# The lattice parameter a of SnPb4S5 (I4/mmm) as a function of pressure

For SnPb4S5 (I4/mmm), we want the pressure at which its lattice parameter a equals 4.200 Å within 0.008 Å. Runs with PBE in CP2K 2026.2 settle this. Only the settings 0, 2, 4 and 8 GPa were available for the calculations.

Starting with 0 GPa, we get 4.252 Å.

The value so far is too high. Since pressure usually shortens the lattice parameters, the next setting should lie on the side that corrects this, so we try 2 GPa, which gives 4.202 Å.

Since the result now agrees with the target within the tolerance, no further runs are needed.